At which share of Hf replaced by Zr does HfSe2 (CdI2 type) reach a maximum zone-centre vibration frequency of 236.12 cm⁻¹, within 0.40 cm⁻¹? We settle this with MACE-MPA-0+D3(BJ) calculations done in MACE. The calculations can be done at 0, 25, 50, 75 and 100 % and at no other settings.

The search begins at 25 %, with a result of 217.34 cm⁻¹. The value is below the target. With only one point we cannot yet see the direction, so the next run was at 50 %, giving 225.18 cm⁻¹.

From a linear estimate through the last two points, the target lies near 85 %. We ran the closest available setting, 75 %, and obtained 236.17 cm⁻¹. This result is inside the tolerance, so the search is complete.